Which of the crystals of space group Cm meets a set minimum direct gap

Among 17 crystals of space group Cm, one with a minimum direct gap of 0.519 eV, within 0.100 eV, was sought. Candidates were calculated one after another with LDA in GPAW. All structures were taken from prior relaxations with PBE.

The mean atomic mass of each candidate was already known and is listed below.

| candidate | mean atomic mass (u) |
|---|---|
| Zr4SN4O | 46.9 |
| TaNbS5 | 62.0 |
| TaNbO5 | 50.6 |
| AlGa4As5 | 68.0 |
| GeSnSb4S8 | 66.8 |
| Zn2CdSe2S | 72.2 |
| Al2GaAs2P | 50.8 |
| Ga3InO6 | 42.0 |
| ScGa5N6 | 39.8 |
| Al5GaSbP5 | 40.1 |
| AlIn3O6 | 46.7 |
| ScAl3O6 | 22.2 |
| Cd3TeSeS | 96.0 |
| Zr2HfGeO8 | 46.8 |
| YAl2N3 | 30.8 |
| TaNbSe5 | 95.5 |
| Ga2AsP | 61.3 |

The search drew on earlier results for crystals of space group Cm, in which a higher mean atomic mass mostly coincided with a smaller minimum direct gap.

Candidate 1, Zn2CdSe2S, gave a minimum direct gap of 0.733 eV. The result lay above the target. The next candidate, TaNbSe5, had a higher mean atomic mass (95.5 u) and gave 0.609 eV. It matched 0.519 eV within the tolerance, which identified it as the crystal looked for. The search took two runs.